Among 9 crystals that contain nitrogen, the search looks for one with a volume per atom of 12.711 Å³, within 0.400 Å³. Each candidate is calculated separately with PBE in the unnamed code. The table below gives the known mean atomic mass for every candidate.

| candidate | structure | mean atomic mass (u) |
|---|---|---|
| Rh3N2 | P-3m1 | 67.35 |
| Ca3Zr2N | P4/mmm | 52.78 |
| Ta2N | Cmmm | 125.30 |
| ScAl3N4 | I4/mmm | 22.74 |
| AlN | zinc blende | 20.49 |
| B6N | P6/mmm | 11.27 |
| BN | Aem2 | 12.41 |
| AlN | CsCl type | 20.49 |
| SiBN2 | P-3m1 | 16.73 |

Earlier results for crystals that contain nitrogen show that those with a higher mean atomic mass mostly have a larger volume per atom. The search uses this to choose the next candidate.

First calculated is SiBN2. Its volume per atom comes out as 7.507 Å³.

Since the value is below the target, a crystal with a higher mean atomic mass is chosen next. This is ScAl3N4, at 22.74 u, and it gives 9.338 Å³.

With the value too low, Ca3Zr2N follows, with a higher mean atomic mass of 52.78 u. It yields 31.362 Å³.

The search ends without a match. Based on the results so far and the rule that guided the search, the wanted crystal should have a mean atomic mass between 22.74 u and 52.78 u, but none of the untried candidates falls in this range. The closest result came from ScAl3N4, with 9.338 Å³.